Calculations with PBE+D3(BJ) in VASP 6.6.1 were used to find the pressure giving ReWSe2S2 (P-6m2) a mean nearest-neighbour distance of 2.453 Å, within 0.001 Å. The set of settings was fixed in advance at 0, 2, 4 and 6 GPa, so runs could be made at these values only.

The search began at 6 GPa, which gave 2.446 Å. The value so far was too low. Since pressure usually brings the atoms closer together, the next run used 2 GPa, which gave 2.456 Å. A linear estimate from the last two runs put the target at about 3.2 GPa. The run was made at 4 GPa, the nearest available, and gave 2.451 Å. The search ended without a match. The settings 2 GPa and 4 GPa are neighbours, and their results bracketed 2.453 Å, yet both fell outside the tolerance. The nearest was 4 GPa, at 2.451 Å. Linear interpolation between them placed the target at about 3.2 GPa.